The aim is to find the pressure at which InBN2 (R3m) has a volume per atom of 10.265 Å³, to within 0.020 Å³. Calculations were carried out with PBE in VASP. Only the following settings can be computed: 0, 2, 4 and 8 GPa.

The search begins at 0 GPa, where the result is 10.768 Å³.

The result up to this point is too high. Given that pressure lowers the volume per atom, the setting 2 GPa is taken next, and it gives 10.634 Å³.

A linear estimate from the last two results places the target near 7.5 GPa, so the next run is made at 8 GPa, yielding 10.278 Å³.

As this lies within the tolerance around the target value, 10.265 Å³, the search stops here after three runs.